**Search among crystals with the Heusler structure for a given maximum zone-centre phonon frequency without LO shift**

Task: find, among 15 crystals with the Heusler structure, a crystal whose maximum zone-centre phonon frequency without LO shift is 323.96 cm⁻¹ (tolerance 7.00 cm⁻¹). Method: MACE-MPA-0, program: MACE 0.3.16, one candidate per run.

The following table lists the volume per atom of each candidate, known from earlier calculations.

| candidate | volume per atom (Å³) |
|---|---|
| Al2NiCu | 12.5 |
| LiInAg2 | 18.3 |
| MnAg2Sn | 18.8 |
| MnCo2Ge | 11.8 |
| MnInCo2 | 13.7 |
| MnAlCo2 | 11.7 |
| NiAg2Sn | 17.2 |
| Ni2SiGe | 12.2 |
| Ac2ZnSn | 32.6 |
| CuRu2Sn | 15.0 |
| NbAlOs2 | 15.0 |
| Zn2RhRu | 13.9 |
| Mg2AuAs | 19.0 |
| TiCo2Ge | 12.2 |
| ScZn2Ni | 14.9 |

The choice is guided by earlier results for crystals with the Heusler structure: in these, a larger volume per atom mostly comes with a lower maximum zone-centre phonon frequency without LO shift.

The search begins with MnAg2Sn, which gives 131.90 cm⁻¹. The last result is too low, so the next candidate has a smaller volume per atom: MnAlCo2, with 11.7 Å³. It gives 325.38 cm⁻¹. The result is within the tolerance, so this is the crystal that was looked for.